## Which of the films with (11-20) faces has the wanted surface energy

The target was a surface energy of 0.48 J/m², within 0.05 J/m². The candidates were 10 films with (11-20) faces. I calculated one at a time, with PET-OMat-S in UPET.

Here is the mean nearest-neighbour distance of each candidate from earlier calculations.

| candidate | crystal structure | film | mean nearest-neighbour distance (Å) |
|---|---|---|---|
| AlGaInN3(11-20) | P3m1 | 9.9 Å | 1.927 |
| SrGe2(11-20) | CdI2 type | 6.2 Å | 2.836 |
| Ta2AlC(11-20) | R-3m | 7.7 Å | 2.292 |
| Si3Sn2Pb3(11-20) | P3m1 | 6.6 Å | 2.688 |
| ZnSiN2(11-20) | R3m | 4.6 Å | 1.755 |
| Ga5Sb2As2P(11-20) | R3m | 4.1 Å | 2.445 |
| ZnTe(11-20) | P6_422 | 11.4 Å | 2.642 |
| ZnSiSb2(11-20) | P3m1 | 4.3 Å | 2.539 |
| VMnBi2(11-20) | P-3m1 | 4.2 Å | 2.815 |
| Co2NiSi6(11-20) | P-3m1 | 7.5 Å | 2.303 |

The choice follows a trend seen for films with (11-20) faces: where the mean nearest-neighbour distance is larger, the surface energy is mostly lower. AlGaInN3(11-20) came first, with a result of 1.40 J/m². The value was too high, so the next candidate needed a larger mean nearest-neighbour distance. Co2NiSi6(11-20) has 2.303 Å. Its result was 1.54 J/m². The rule of thumb failed for Co2NiSi6(11-20). Its result moved away from the target, so mean nearest-neighbour distance doesn't decide everything. The search went on. To bring the value down, a candidate with a larger mean nearest-neighbour distance is needed. VMnBi2(11-20), whose mean nearest-neighbour distance is 2.815 Å, gives 0.47 J/m². That matches 0.48 J/m² within the tolerance. This is the one. It took three runs.